Question: which of 12 crystals that contain phosphorus reaches a minimum direct gap of 1.337 eV, within 0.080 eV? I compute candidates one by one using PBE in PySCF. Before these calculations, all structures were relaxed with PBEsol. Each candidate's mean atomic mass is known in advance. The table gives it.

```
candidate   structure  mean atomic mass (u)
LuPO4          P6_222                 44.99
Ca3PCl3         Pm-3m                 36.79
YZnAgP2          P3m1                 64.82
LuZnAgP2         P3m1                 82.03
AlGa2InP4       P-4m2                 50.64
Ga4As3P          Pmm2                 66.83
PtP2             Pa-3                 85.68
Al3InAs2P2       Pmm2                 50.94
AlIn3P4         P-4m2                 61.92
Al2AsP             Cm                 39.96
Ca3PH3          Pm-3m                 22.03
AlGa3P4         P-4m2                 45.01
```

I rely on a trend from earlier results for crystals that contain phosphorus: those whose mean atomic mass is higher mostly have a minimum direct gap that is smaller.

The first candidate is Ga4As3P, and its minimum direct gap comes out as 0.746 eV. The result is below the target. Next is AlIn3P4, whose mean atomic mass is lower at 61.92 u. It gives 1.135 eV. Since the value falls short, I move to a lower mean atomic mass and choose Al3InAs2P2 (50.94 u). The result is 1.393 eV. The result is close enough to 1.337 eV. I take this crystal as the answer.